# Biaxial strain in the (001) plane required for a given density in Sc2AlInN4 (P2/m)

At which biaxial strain in the (001) plane does the density of Sc2AlInN4 (P2/m) reach 5.620 g/cm³, within 0.007 g/cm³? This is determined by calculations with LDA in CP2K. No settings other than -1.5, -1, -0.5 and 0 % can be run.

A first run at -1 % gives 5.707 g/cm³. Because stretching a crystal usually lowers its density, and the value obtained so far is too high, the search was moved to -0.5 %. This run gave 5.663 g/cm³.

A straight line through the last two runs reaches the target at about -0.01 %. The nearest available setting, 0 %, gives 5.619 g/cm³. This is within the tolerance, and the search ends.